### Search over strain along [001] under uniaxial stress for a target maximum zone-centre phonon frequency without LO shift in ScN (rock salt)

This search aimed to find the strain along [001] under uniaxial stress that brings the maximum zone-centre phonon frequency without LO shift of ScN (rock salt) to 315.60 cm⁻¹, within 0.50 cm⁻¹. All runs used PBEsol in VASP 6.6.1. Only the settings 0, +0.5, +1 and +1.5 % were available for the runs.

We started at +1 %, which gave 311.71 cm⁻¹. The value fell short of the target. To find the direction, we added a run at +0.5 % and obtained 307.79 cm⁻¹.

Drawing a straight line through the last two results put the target near +1.50 %. The closest setting we could use was +1.5 %. It gave 315.35 cm⁻¹. With that, the target was met and the search was closed.

Below, the runs described so far are listed in the order they were carried out.

| strain (%) | max. phonon at Γ, no LO shift (cm⁻¹) |
|---|---|
| 1 | 311.71 |
| 0.5 | 307.79 |
| 1.5 | 315.35 |